Which of 11 crystals that contain aluminium has a minimum direct gap of 0.929 eV, within 0.100 eV? We calculate the minimum direct gap for one candidate at a time with r2SCAN in VASP. Structure relaxation was done separately, with PBEsol, before these runs.

Each candidate's mean atomic mass is already available. The table lists it.

```
candidate,mean atomic mass (u)
AlGaIn2N4 (R3m),47.80
AlCuAs2P2 (C2),50.39
Al2InAs3 (C222),65.59
AlGa2As2P (I-4m2),57.87
AlIn3N4 (P3m1),53.43
Al2O3 (Ia-3),20.39
Al5InSb4As2 (Cm),73.88
AlInO3 (R3c),37.96
AlGaIn4N6 (Cm),53.34
ScAl5N6 (P3m1),21.99
AlInSbAs (P3m1),84.62
```

Within crystals that contain aluminium, earlier results show that the minimum direct gap is mostly smaller when the mean atomic mass is higher. Candidates are chosen with this in mind.

1. For AlInO3, the first candidate, the calculation gives 3.100 eV.
2. We need a lower value and therefore a higher mean atomic mass. The next candidate, Al2InAs3 (65.59 u), yields 1.668 eV.
3. The last two results, joined by a straight line, point to a mean atomic mass near 79.85 u. Running AlInSbAs, whose mean atomic mass of 84.62 u is the nearest among those left, gives 0.362 eV.
4. Drawing a straight line through the last two results gives a mean atomic mass of about 76.36 u for the target. Next, then, is Al5InSb4As2 (73.88 u), with 0.899 eV.

This is the crystal the search was looking for.